For Ru2Mo (C2/m), which strain along [100] under uniaxial stress gives a density of 11.471 g/cm³? A result within 0.008 g/cm³ counts. We find out with r2SCAN in VASP. Keep the available settings in mind. They are 0, +1, +2 and +3 %, and nothing in between.

The first run, at 0 %, gives 11.577 g/cm³. The last value was too high. Since stretching a crystal usually lowers its density, the right move is toward +1 %. The result there is 11.524 g/cm³. A straight line through the last two points meets the target at roughly +2.0 %. So we try +2 % next. The result is 11.472 g/cm³. Good, that is within the tolerance. No more runs are needed.